Control of the density of NiPdPt2Si4 (Pm) by the pressure

The density of NiPdPt2Si4 (Pm) should reach 10.37 g/cm³, within 0.04 g/cm³. The pressure needed for this is found from MACE-MPA-0 calculations in MACE. Calculations are available only at the following settings: 0, 4, 8, 12 and 16 GPa.

A first run is made at 4 GPa. It gives 9.85 g/cm³. The value so far is too low. Since pressure raises the density, the next run uses 8 GPa, which gives 10.05 g/cm³.

A linear estimate from the last two runs points to about 14.4 GPa. The closest setting available is 16 GPa, which gives 10.38 g/cm³. With this value inside the tolerance, the search is complete after three runs.

The complete sequence of runs is summarised below.

```
pressure (GPa)  density (g/cm³)
4                          9.85
8                         10.05
16                        10.38
```